Calculations with PBE in VASP 6.6.1 are carried out at several settings of biaxial strain in the (0001) plane in order to determine where the mean nearest-neighbour distance of KAs4IO6 (P6/mmm) reaches 2.1213 Å, within 0.0007 Å. The set of admissible settings is restricted to 0, +0.5, +1 and +1.5 %.

Starting at 0 %, the value obtained is 2.1117 Å.

The present value is too low. As stretching a crystal usually moves its atoms apart, the appropriate next setting is +1 %. The calculation at this setting gives 2.1212 Å.

With 2.1212 Å at +1 %, the target is reached, and no further runs are required.